At which strain along [001] under uniaxial stress does the transverse strain of AlIn5P6 (P-4m2) reach 0.399 %, within 0.090 %? GFN1-xTB calculations in tblite 0.8.0 answer this. Calculations are limited to the settings -2.4, -1.2, +1.2 and +2.4 %.

Starting point: +2.4 %, giving -0.883 %. So far the result is too low, and a crystal that is stretched in one direction usually shrinks across it. The search therefore moves to +1.2 % and obtains -0.443 %. From a straight line through the last two points, the target lies at about -1.1 %. At -1.2 %, the nearest available setting, the run gives 0.461 %. The result is close enough to 0.399 %, and the search ends here.